GaCu2Ir (Heusler): finding the right pressure for a target change in volume per atom

Looking for the pressure that puts the change in volume per atom of GaCu2Ir (Heusler) at -2.450 % to within 0.300 %, using PBEsol calculations in VASP. The available settings are limited to 5, 10, 15 and 20 GPa, and the answer must be sought among these.

We started at 20 GPa and got -7.858 %. First run was at the edge of the available settings, and the value fell short. That leaves only settings on one side to try. Running 15 GPa next: -6.210 %. Drawing a straight line through the last two points puts the target near 3.6 GPa. So next is 5 GPa: -2.334 %. That is within the tolerance, so the search stops here after three runs.